### Choosing the biaxial strain in the (11-20) plane that gives SiSn (P3m1) a wanted mean nearest-neighbour distance

We want the biaxial strain in the (11-20) plane at which SiSn (P3m1) has a mean nearest-neighbour distance of 2.5464 Å, give or take 0.0020 Å. To find it we run MACE-MPA-0 calculations with MACE 0.3.16. Now, runs can be done at -2, -1, 0, +1 and +2 %, but not at any other setting.

First we try −2 %. That gives 2.5097 Å. What we have so far is too low. Physics helps here: stretching a crystal usually moves its atoms apart. Following that, the next setting is −1 %, and it gives 2.5207 Å. Following a straight line through the last two results lands us near +1.3 %. Running at the closest setting, +1 %, we get 2.5399 Å. Drawing a straight line through the last two points puts the target near +1.7 %, so we go to +2 %, the closest available setting, and get 2.5473 Å. That is within the tolerance of the target, so the search stops here.